The search covers 14 crystals of two elements, with a density of 4.4 g/cm³, within 0.4 g/cm³, as the aim. One candidate at a time is calculated with PBEsol in VASP 6.6.1.

The candidates and their known mean atomic mass are these:

```
candidate   structure  mean atomic mass (u)
TlH         rock salt                102.69
SiO2             P2_1                 20.03
SbTe3             R3m                126.14
Ag3Ir      Cu3Au type                128.96
BiSb3             R3m                143.56
AgCl        CsCl type                 71.66
Ir3Si2          P-3m1                126.57
In4Ag          I4_1/a                113.43
CoAg3      Cu3Au type                 95.64
Cu2Pt            Immm                107.39
AgIr             R-3m                150.05
TeSe3            Cmmm                 91.13
Ni2Pd       CdI2 type                 74.60
Ni3S4            C2/m                 43.47
```

For crystals of two elements, earlier results show that a higher mean atomic mass mostly goes with a higher density, and this guides the choice.

For Cu2Pt, the first candidate, the density comes out as 14.0 g/cm³. Since the result is too high, SiO2 is taken next, with its lower mean atomic mass of 20.03 u. It gives 2.2 g/cm³. A straight line through the two latest results suggests a mean atomic mass near 36.32 u. The remaining crystal closest to it is Ni3S4 (43.47 u), with a result of 5.3 g/cm³. The results so far, together with the rule that guided the search, place the mean atomic mass of the wanted crystal between 20.03 u and 43.47 u, yet no untried candidate falls in that interval. The closest result, 5.3 g/cm³, belongs to Ni3S4, and the search ends here after three runs.